Which of 13 crystals that contain gallium reaches a longitudinal speed of sound of 5.816 km/s within 0.100 km/s? I address this with r2SCAN+D4 calculations in VASP 6.6.1, one candidate after another. The mean atomic mass is already known for every candidate and is listed below.

| candidate | mean atomic mass (u) |
|---|---|
| Ga2AsN (P-4m2) | 57.1 |
| AlGaIn2As4 (Pmm2) | 78.3 |
| GaInAg2O4 (P2/m) | 58.0 |
| GaBi (zinc blende) | 139.4 |
| GaAlAs2 (P3m1) | 61.6 |
| GaAlSb2 (P3m1) | 85.1 |
| GaAs (zinc blende) | 72.3 |
| GaP (zinc blende) | 50.3 |
| AlGaIn2As2P2 (Pmm2) | 67.3 |
| Ga2Au (antifluorite) | 112.1 |
| GaSb (zinc blende) | 95.7 |
| GaInCu2O4 (P2/m) | 47.0 |
| GaN (zinc blende) | 41.9 |

Since earlier results for crystals that contain gallium mostly pair a higher mean atomic mass with a lower longitudinal speed of sound, I use the mean atomic mass to pick which candidate to try. GaP is calculated first and gives 6.397 km/s. Since the value is too high, the next candidate should have a higher mean atomic mass. I take GaAlAs2 (61.6 u), which yields 5.501 km/s. A linear estimate from the last two points gives a mean atomic mass of about 57.6 u. I therefore calculate GaInAg2O4, with 58.0 u the closest remaining, and get 5.185 km/s. Against expectation, GaInAg2O4 moves the result away from the target. The mean atomic mass clearly does not tell the whole story. With the result below the target, I move to Ga2AsN, whose mean atomic mass of 57.1 u is lower. The calculation gives 5.869 km/s. This crystal is the one sought, as its value is close enough to 5.816 km/s to meet the tolerance.